Tuning the density of TiSiO4 (R-3m) by pressure

This section finds, by SevenNet-l3i5 calculations in SevenNet 0.13.0, the pressure at which the density of TiSiO4 (R-3m) comes within 0.01 g/cm³ of 1.94 g/cm³. Calculations are available only at 0, 2, 4 and 8 GPa.

Starting at 0 GPa, the value obtained is 1.88 g/cm³. It is known that pressure raises the density. As the value so far is too low, the search continued with 2 GPa. The result was 1.91 g/cm³. A straight line through the last two results puts the target near 4.0 GPa. At 4 GPa, the nearest setting available, the value is 1.95 g/cm³. This is within the tolerance of the target, and the search ends.